Finding a target density among crystals of two elements

You wanted to know which of the 16 crystals of two elements has a density of 3.0 g/cm³, within 0.3 g/cm³. Since the density has to be calculated for one candidate at a time, I ran them one after another with PBE in Quantum ESPRESSO.

The mean atomic mass was known beforehand for all candidates, and I have listed it in the table below.

```
candidate	structure	mean atomic mass (u)
ZrCd	P4/nmm	101.8
WN	NiAs type	98.9
NiCu3	R-3m	62.3
Cd3Pb	R-3m	136.1
Ni2Si	P6_3/mmc	48.5
CsBi2	cubic Laves	183.6
AlAg	P4/mmm	67.4
Sc2S3	C2/m	37.2
Fe4N	P-43m	47.5
NiAs	NiAs type	66.8
Nb3Rh	Pm-3n	95.4
TaNb2	Fmmm	122.3
HgS	P6_3mc	116.3
ZnS	P6_3mc	48.7
CaSi2	P4_332	32.1
CdO	zinc blende	64.2
```

Since earlier results for crystals of two elements show that a higher mean atomic mass mostly comes with a higher density, I let this guide the choice. My first choice was ZnS, and its density turned out to be 4.0 g/cm³. Since the result was above the target, I moved to Sc2S3, with a lower mean atomic mass of 37.2 u, and got 2.9 g/cm³. This is therefore the crystal the search was meant to find, reached after two runs.